# Searching crystals of three elements for a wanted Debye temperature

We search 14 crystals of three elements for a Debye temperature of 448.08 K, within 20.00 K, and calculate the Debye temperature for one candidate at a time with MACE-MPA-0 in MACE 0.3.16.

Before the search, we collect the known mean atomic mass of every candidate in a table.

```
candidate           mean atomic mass (u)
ZrCrN2 (P4/mmm)                       43
Ni3Sn2Sb2 (Cm)                        94
TaCo2Mo (Cmmm)                        99
ScAgSi (P-62m)                        60
Zn3PbSe4 (Pm-3m)                      90
GeSnO4 (Cmmm)                         43
MnPtAs (P4_2/mmc)                    108
Cs2PbCl6 (Fm-3m)                      76
TaCrO4 (Cmmm)                         49
GaAlAs2 (R3m)                         62
Fe3Co4Ni5 (P4/mmm)                    58
Li2PtO2 (Immm)                        48
MoSiC2 (P6_3mc)                       37
AlCd2Ni (Pm)                          78
```

Earlier results show a trend for crystals of three elements. When their mean atomic mass is higher, their Debye temperature is mostly lower, so I let this guide the choice. Our first calculation treats TaCrO4 and gives a Debye temperature of 549.39 K. Because the result is too high, we move to a higher mean atomic mass and choose GaAlAs2 (62 u). Its result is 325.92 K. A linear estimate from the last two results points to a mean atomic mass of about 55 u. Fe3Co4Ni5 comes closest among those left, with 58 u, and gives 461.16 K. This matches 448.08 K within the tolerance, so the search ends here after three runs.